Finding a crystal with a given band gap among crystals of three elements

We search 9 crystals of three elements for one with a band gap of 1.78 eV, within 0.07 eV, computing candidates one by one with PBEsol+D3(BJ) in VASP. Geometries were relaxed with PBE before the runs reported here. Known values of mean atomic mass for all candidates:

```
candidate,structure,mean atomic mass (u)
Zn3Cu2O5,R3m,40.32
CdZnS2,R3m,60.48
Mg6ZnO7,R-3m,23.09
Mg6ZnSe7,R-3m,54.57
SrAl3Ga,I-4m2,47.66
Mg6ZnS7,R-3m,31.12
Ga5As2P3,R3m,59.14
Cu3AuSn4,P-3m1,107.81
Zn2AuSn2,Ccc2,113.03
```

Among crystals of three elements, a higher mean atomic mass has mostly gone with a smaller band gap in earlier results, and the search uses this as a guide. For Cu3AuSn4, the first candidate, the result is 0.00 eV. Below target, so we choose a lower mean atomic mass. Mg6ZnSe7 (54.57 u) gives 0.94 eV. Too low. Moving to a lower mean atomic mass, we try Mg6ZnS7 (31.12 u) and get 1.77 eV. With this result, the crystal that was looked for is found after three runs.